Target: a maximum atomic spin moment of 1.13 μB (within 0.10 μB) among 11 films that contain antimony. Candidates are calculated one at a time with PBEsol using GPAW 26.7.0. Known density of states near the Fermi level of the candidates, from earlier calculations:

```json
[
  {"candidate": "CrPtSb2(10-10)", "crystal structure": "P-3m1", "film": "7.1 Å", "DOS within 0.2 eV of the Fermi level (states/eV per atom)": 0.484},
  {"candidate": "MnSiSb2(11-20)", "crystal structure": "P3m1", "film": "4.0 Å", "DOS within 0.2 eV of the Fermi level (states/eV per atom)": 0.307},
  {"candidate": "CrPtSbAs(10-10)", "crystal structure": "–", "film": "7 Å, As at the surface", "DOS within 0.2 eV of the Fermi level (states/eV per atom)": 0.514},
  {"candidate": "MnPtSb(110)", "crystal structure": "half-Heusler", "film": "10.9 Å", "DOS within 0.2 eV of the Fermi level (states/eV per atom)": 0.366},
  {"candidate": "Fe2Sb3P(010)", "crystal structure": "–", "film": "13 Å, P at the surface", "DOS within 0.2 eV of the Fermi level (states/eV per atom)": 0.588},
  {"candidate": "CaMn2Sb2(11-20)", "crystal structure": "P-3m1", "film": "4.2 Å", "DOS within 0.2 eV of the Fermi level (states/eV per atom)": 0.777},
  {"candidate": "TiZnFe2Sb2(110)", "crystal structure": "–", "film": "8 Å, Zn at the surface", "DOS within 0.2 eV of the Fermi level (states/eV per atom)": 0.916},
  {"candidate": "RbMnSb(100)", "crystal structure": "P4/nmm", "film": "4.6 Å", "DOS within 0.2 eV of the Fermi level (states/eV per atom)": 0.582},
  {"candidate": "MnSb(10-10)", "crystal structure": "–", "film": "10 Å, Sb at the surface", "DOS within 0.2 eV of the Fermi level (states/eV per atom)": 0.680},
  {"candidate": "Mn3Sb2As(10-10)", "crystal structure": "–", "film": "10 Å, As at the surface", "DOS within 0.2 eV of the Fermi level (states/eV per atom)": 0.624},
  {"candidate": "InFe2Sb(100)", "crystal structure": "P2_1", "film": "10.0 Å", "DOS within 0.2 eV of the Fermi level (states/eV per atom)": 0.767}
]
```

Within films that contain antimony, earlier data link a higher density of states near the Fermi level with a smaller maximum atomic spin moment in most cases. This guides the choice, and the rule is not applied beyond films that contain antimony.

Starting with RbMnSb(100), the calculated maximum atomic spin moment is 3.49 μB. Above target, so a higher density of states near the Fermi level is needed. TiZnFe2Sb2(110), at 0.916 states/eV per atom, gives 1.14 μB. The search stops here, since this crystal meets the target. Total: two runs.